We search among 15 films with (110) faces for one whose ionisation energy equals 5.685 eV to within 0.100 eV. Each candidate is calculated in turn, using r2SCAN in GPAW. The structures used here were not relaxed with the same method but had been relaxed beforehand with PBEsol.

The band gap of every candidate is already known from earlier calculations, as the following table shows.

```
candidate     crystal structure                   film  band gap (eV)
YScN2(110)               P4/mmm                 11.7 Å          0.386
TiC(110)            zinc blende                 10.0 Å          0.454
ZnCdTe2(110)              I-42d                 11.1 Å          2.020
SrCaPBr(110)             P4/mmm                 12.3 Å          0.789
RbBr(110)             rock salt                  4.8 Å          4.855
InCuSe2(110)              I-42d                 10.2 Å          0.796
GaAs(110)           zinc blende                 18.1 Å          1.161
GeSe2(110)                I-42d                 14.3 Å          1.642
BP(110)             zinc blende                 14.4 Å          0.599
GaN(110)            zinc blende                  9.5 Å          2.097
HfSnS4(110)                   –  8 Å, S at the surface          1.192
Sn2IF3(110)                Cmcm                  8.1 Å          3.136
TlCuSe2(110)              I-42d                  6.2 Å          0.359
LiAlH4(110)               P-43m                  5.7 Å          5.132
InAs(110)           zinc blende                  8.6 Å          1.181
```

Among films with (110) faces, a larger band gap has mostly gone together with a higher ionisation energy in earlier results, and the search uses this to decide which candidate to try.

1. Taking SrCaPBr(110) first, we obtain 3.386 eV.
2. Being below the target, the result points toward a larger band gap, so we calculate Sn2IF3(110) (3.136 eV) and find 5.690 eV.

This crystal is therefore the one the search was looking for.